At which share of In replaced by Al does the volume per atom of InN (wurtzite) reach 11.0 Å³, within 0.2 Å³? This section answers the question with r2SCAN calculations in VASP. Calculations are available only at 0, 25, 50, 87.5 and 100 %.

Beginning at 100 %, the calculation returns 10.4 Å³.

A value that is too low at the extreme setting of the range leaves only one direction open. The search continued with 87.5 % and obtained 11.0 Å³. This lies within the tolerance, and the search ends after two runs.